**Finding a wanted transverse speed of sound among crystals of three elements**

The search covers 9 crystals of three elements. The goal is a transverse speed of sound of 2.476 km/s within 0.040 km/s, calculated for each candidate in turn with PET-OMAD-S in UPET 0.3.1. You start from the known mean atomic masses of the candidates, listed below.

| candidate | structure | mean atomic mass (u) |
|---|---|---|
| Cd4SeS3 | P-43m | 78.1 |
| Ga2SbP | P3m1 | 73.0 |
| Hf2AlGa | Cmmm | 113.4 |
| InMo3S3 | P6_3/m | 71.3 |
| MgGeP2 | I-42d | 39.7 |
| TaNbW2 | F-43m | 160.4 |
| MgHgS2 | P4/mmm | 72.3 |
| YSc2N3 | I4/mmm | 36.8 |
| HfNi2Si2 | I4/mmm | 70.4 |

Earlier results for crystals of three elements show that a higher mean atomic mass mostly goes with a lower transverse speed of sound. We use this to choose the next candidate.

MgGeP2 comes first, with a transverse speed of sound of 3.157 km/s.

Too high, so you choose HfNi2Si2, whose mean atomic mass is higher at 70.4 u. The calculation gives 2.792 km/s.

That is too high, so the next candidate has a higher mean atomic mass: Cd4SeS3, with 78.1 u. It gives 1.748 km/s.

From a linear estimate, the target sits at a mean atomic mass of about 72.7 u. Ga2SbP, with 73.0 u, is the nearest candidate left and gives 2.497 km/s.

The value is close enough to 2.476 km/s, so this crystal is the answer.